The search covers 10 crystals that contain gallium, looking for one with a band gap of 3.17 eV, within 0.10 eV. Each candidate is calculated separately with RPBE in GPAW. These calculations start from structures that had already been relaxed with PBE.

The mean atomic masses of all candidates are known from the start:

```
candidate            mean atomic mass (u)
V3Ga (Pm-3n)                         55.6
Al2Ga2AsP3 (Cm)                      45.2
Ga5AsP4 (Imm2)                       54.7
AlGaIn2O6 (Cm)                       42.2
GaCu6Bi (P-6m2)                      82.5
Li2Ga2SiGe3O12 (P1)                  29.6
Ga4Bi3P (P-43m)                     117.1
Ga2In4As3P3 (Cm)                     76.4
Ga2GeTe4 (I-4m2)                    103.2
GaAlN2 (Cm)                          31.2
```

A pattern from earlier results for crystals that contain gallium helps here: those whose mean atomic mass is higher mostly have a band gap that is smaller.

The search starts with GaCu6Bi, whose band gap turns out to be 0.00 eV. Since the result is too low, the search turns to Li2Ga2SiGe3O12, whose mean atomic mass is lower at 29.6 u. Its result is 3.20 eV. The value lies within the tolerance, which makes this crystal the answer to the search.